**Search among crystals of space group R-3m that contain oxygen for a target minimum direct gap**

To find which of 11 crystals of space group R-3m that contain oxygen reaches a minimum direct gap of 1.677 eV within 0.100 eV, we ran PBEsol calculations in the unnamed code, one candidate at a time.

Values of formation energy for all candidates were available from earlier calculations:

\begin{tabular}{lr}
\hline
candidate & formation energy (eV/atom) \\
\hline
LiScO2 & -2.90 \\
NaBiO2 & -1.32 \\
GaIn3Cd2O8 & -1.54 \\
AlGaCu2O4 & -1.74 \\
Ba3Ta2O8 & -3.02 \\
Zr4SiO10 & -3.10 \\
AlGaAu2O4 & -1.57 \\
GaCuO2 & -1.38 \\
Sr3P2O8 & -2.99 \\
AlGaAg2O4 & -1.65 \\
Zr2Hf2TiO10 & -3.35 \\
\hline
\end{tabular}

We used a trend from earlier results for crystals of space group R-3m that contain oxygen: those with a higher formation energy mostly have a smaller minimum direct gap.

We started with AlGaCu2O4, which gave 2.120 eV. The value was above the target. We moved to a higher formation energy and took GaIn3Cd2O8 (-1.54 eV/atom), which gave 1.040 eV. From a linear estimate through the last two results, the target lay near a formation energy of -1.66 eV/atom. Of the candidates left, AlGaAg2O4 came closest with -1.65 eV/atom. It gave 2.272 eV. This was too high, so a crystal with a higher formation energy came next: AlGaAu2O4, whose formation energy is -1.57 eV/atom. It gave 1.675 eV. This was the crystal we were looking for, so the search ended after four runs.